I tried to determine the biaxial strain in the (100) plane at which ZrPtS4 (P2/m) reaches a volume per atom of 18.719 Å³, allowing a deviation of 0.030 Å³. All runs were done with LDA in SIESTA 5.4.2. I could only run the calculations at -3, -2, -1 and 0 %.

At -1 %, where I began, the value came out as 18.488 Å³. Because stretching a crystal usually gives it more volume, and my value was too low, I tried 0 % next and obtained 18.709 Å³. The run at 0 % gave 18.709 Å³, which is close enough to 18.719 Å³. In total I needed two runs.